The aim is to find the biaxial strain in the (001) plane at which Ta3CrMo2N6 (C2/m) has a mean nearest-neighbour distance of 2.1596 Å, to within 0.0009 Å. The runs use PBE in CP2K. Keep in mind that runs are restricted to -2.25, -1.5, -0.75 and 0 %.

We start at -2.25 % and get 2.1421 Å. The value so far is too low. Since stretching a crystal usually moves its atoms apart, the next setting to try is -1.5 %. It gives 2.1479 Å.

A straight line through the last two runs reaches the target at about +0.01 %. The nearest available setting is 0 %, which gives 2.1592 Å. Close enough to the target of 2.1596 Å. The search ends after three runs.